## Finding the pressure that gives Y2MnFeO6 (P-6m2) the wanted density

The task here is to find the pressure at which Y2MnFeO6 (P-6m2) has a density of 5.4 g/cm³, allowing 0.1 g/cm³ either way. The calculations use PET-OMat-S in UPET. For this question, I am limited to 0, 4, 8 and 16 GPa.

I begin at 8 GPa, which gives 5.2 g/cm³. My result is too low at this point. Since pressure raises the density, the next setting should be 16 GPa. It gives 5.4 g/cm³. The result is close enough to the target, so I end the search after two runs.